Using LAK in VASP, I searched 14 crystals of two elements for a minimum direct gap of 2.29 eV, within 0.20 eV, one calculation at a time. The structures themselves come from an earlier relaxation with PBEsol.

I started from the known mean atomic mass of each candidate:

| candidate | mean atomic mass (u) |
|---|---|
| AlSb (wurtzite) | 74.4 |
| Cs2Se (P6_3/mmc) | 114.9 |
| Al2O3 (Pbcn) | 20.4 |
| InSe (Pnnm) | 96.9 |
| RuS2 (Pnnm) | 55.1 |
| ZnTe (wurtzite) | 96.5 |
| RbCl (CsCl type) | 60.5 |
| V2O5 (Pmmn) | 26.0 |
| GeO2 (C222_1) | 34.9 |
| Sc2O3 (R3m) | 27.6 |
| MgO (P6_3/mmc) | 20.2 |
| In2O3 (R3m) | 55.5 |
| TiO2 (C222_1) | 26.6 |
| ZnS (P6_3mc) | 48.7 |

To pick the next candidate, I leaned on a pattern seen in earlier results for crystals of two elements: where the mean atomic mass is higher, the minimum direct gap is mostly smaller.

1. I started with Al2O3, which gives 6.83 eV.
2. Since the value is too high, I chose InSe, with a mean atomic mass of 96.9 u, which is higher. The result is 1.86 eV.
3. Fitting a straight line to the last two results suggests a mean atomic mass of about 90.3 u. The nearest remaining candidate, ZnTe with 96.5 u, gives 2.21 eV.

This is the crystal I was looking for, and the search ends after three runs.